To find which of 12 crystals of four elements has a band gap of 0.8 eV within 0.1 eV, I calculated the candidates one by one with r2SCAN in the unnamed code. Earlier calculations provide the mean nearest-neighbour distance for each candidate, as listed in the following table.

| candidate | structure | mean nearest-neighbour distance (Å) |
|---|---|---|
| GaAuPdSb | P3m1 | 2.67 |
| SrAlGeH | P3m1 | 2.12 |
| RbKBa3Sr3 | Pm | 4.42 |
| Cu2HgSnTe4 | I-42m | 2.64 |
| Zr2ZnPbS6 | Pmm2 | 2.41 |
| In4SbAs2P | Cmmm | 2.81 |
| YAlGa2O6 | Cm | 1.89 |
| ScInW2O8 | P-3m1 | 1.89 |
| NaMgGaO3 | C2/c | 1.93 |
| Sr2ScNbO6 | P4/mmm | 2.13 |
| Al2In4As5P | P3m1 | 2.52 |
| HfAl2PbO6 | R32 | 1.97 |

Among crystals of four elements, a larger mean nearest-neighbour distance has mostly gone with a smaller band gap in earlier results, and I chose candidates accordingly. Starting with SrAlGeH, I obtain 1.0 eV. To bring the result down, I turned to Sr2ScNbO6, which has a larger mean nearest-neighbour distance of 2.13 Å. Its result is 1.2 eV. Contrary to expectation, Sr2ScNbO6 ends up further from the target, a reminder that the mean nearest-neighbour distance is not all that counts. I continued from this point. Since the result exceeds the target, the next candidate has a larger mean nearest-neighbour distance. I took Zr2ZnPbS6 (2.41 Å) and obtained 1.8 eV. This does not follow the rule of thumb: Zr2ZnPbS6 lies further from the target. The mean nearest-neighbour distance alone therefore does not decide the result, and I continued. Since the result exceeds the target, the next candidate has a larger mean nearest-neighbour distance. I took In4SbAs2P (2.81 Å) and obtained 0.0 eV. A linear estimate from the last two points gives a mean nearest-neighbour distance of about 2.63 Å, so I chose Cu2HgSnTe4, whose mean nearest-neighbour distance of 2.64 Å is the nearest among the remaining candidates. This gives 0.0 eV. To raise the result, I turned to Al2In4As5P, which has a smaller mean nearest-neighbour distance of 2.52 Å. Its result is 0.8 eV. This crystal is therefore the one I was looking for.